# The net spin moment per atom of CrMoBiSb3 (Pm) as a function of the strain along [100] under uniaxial stress

We determine, through calculations with PBEsol in GPAW, the strain along [100] under uniaxial stress at which the net spin moment per atom of CrMoBiSb3 (Pm) equals 0.528 μB within 0.002 μB. Because the runs could be performed only at -2.4, -1.2, 0, +1.2 and +2.4 %, the search for the wanted value is restricted to these settings.

The search opens with a run at 0 %, which gives 0.522 μB.
This is too low, and a single run does not show which way to go, so a second run is made at -1.2 %. It gives 0.513 μB.
Following a linear estimate of about +0.8 % from the last two runs, we take the closest available setting, +1.2 %, which gives 0.528 μB.
The value is therefore acceptable, and the search concludes after three runs in total.